The question is which of 13 crystals that contain nitrogen reaches a density of 4.391 g/cm³, to within 0.200 g/cm³. Each candidate is calculated in turn using RPBE in VASP.

Each candidate's mean atomic mass is known in advance and is given in the following table.

| candidate | structure | mean atomic mass (u) |
|---|---|---|
| ZrHf2TiN4 | I-4m2 | 69.01 |
| TiNbN | P3m1 | 51.59 |
| Sc5AlN6 | P2/m | 27.98 |
| BiSbN2Cl2 | Cmmm | 71.61 |
| HfW3Mo2N6 | P-3m1 | 83.83 |
| AlGaPN | P-6m2 | 35.42 |
| YSc5N6 | P2/m | 33.14 |
| Sc5InN6 | P2/m | 35.30 |
| MgGeN2 | P2_1/c | 31.24 |
| YScAl2N4 | R3m | 30.48 |
| Sc2CN | R-3m | 28.98 |
| Sc5GaN6 | P2/m | 31.55 |
| Nb4Al2CN | P-3m1 | 56.45 |

Among crystals that contain nitrogen, a higher mean atomic mass has mostly come with a higher density in earlier results. The search used this to decide which candidate to try.

The first candidate is Sc5InN6, and its density comes out as 4.862 g/cm³.

The value lies above the target. The next candidate, Sc5GaN6, has a lower mean atomic mass of 31.55 u and gives 4.539 g/cm³.

The result matches the target of 4.391 g/cm³ within the tolerance, so this crystal is the one sought.